Finding the strain along [0001] under uniaxial stress that gives Ti2NbN3 (P-3m1) a chosen transverse strain

Our task is to find the strain along [0001] under uniaxial stress that brings the transverse strain of Ti2NbN3 (P-3m1) to -0.20 %, within 0.05 %. Each trial is a calculation with BLYP, run in VASP 6.6.1. The available settings are limited to -1.5, -0.75, +0.75 and +1.5 %. Other settings cannot be computed.

The first run, at -1.5 %, gives 0.46 %. Here the result is too high. Since a crystal that is stretched in one direction usually shrinks across it, we can tell where to look rather than guess. The next run uses -0.75 %, and it yields 0.23 %. From the last two points, a straight line predicts the target at roughly +0.65 %. At +0.75 %, the nearest available setting, we get -0.23 %. This is within the tolerance of the target, so the search ends after three runs.